# Searching films with (100) faces for a target electron affinity

We calculate the electron affinity of 12 films with (100) faces with PBEsol in Quantum ESPRESSO, one candidate at a time, until one comes within 0.09 eV of 3.17 eV. Earlier calculations give the band gap of all candidates, collected in the following table.

```
candidate       crystal structure             film  band gap (eV)
SrBrF(100)                 P4/nmm            6.3 Å            3.9
AlPO4(100)                    I-4            5.1 Å            5.7
Mg5TeS4(100)                I-4m2            4.1 Å            1.2
ZnCdHgTe3(100)               Imm2            4.5 Å            1.6
In5Sb3P2(100)                Imm2            6.6 Å            0.3
Sn4PbSe5(100)              I4/mmm            4.2 Å            1.2
ZnCd2SeS2(100)              I-4m2            4.1 Å            1.9
Mg2Ge3O8(100)                C2/m            9.7 Å            3.3
GaInN2(100)                Pmn2_1           10.0 Å            0.8
Cd4HgTe5(100)                Imm2            6.9 Å            1.3
Si3GeSn2(100)                Imm2  6.2 Å, H-capped            1.0
NaNO2(100)                   Imm2            8.9 Å            2.2
```

Earlier results for films with (100) faces show that those with a larger band gap mostly have a smaller electron affinity. This guides which candidate to try next.

We start with Cd4HgTe5(100), which gives 3.85 eV. The result is above the target. Next is NaNO2(100), whose band gap is larger at 2.2 eV, and it comes out at 3.16 eV. That matches 3.17 eV within the tolerance, so this crystal is the one, found after two runs.